This section determines the share of Ca replaced by Mg for which CaS (rock salt) attains a lattice parameter a of 5.515 Å, to within 0.020 Å, using PBE calculations in GPAW 26.7.0. Only the settings 0, 25, 50, 75 and 100 % are available for the runs.

The first calculation, at 100 %, gives 5.227 Å.

With the first run at an extreme setting and its value too low, all remaining choices lay on one side. Of these, 50 % was taken next. Its result was 5.506 Å.

This result lies close enough to the target, so no further runs are needed.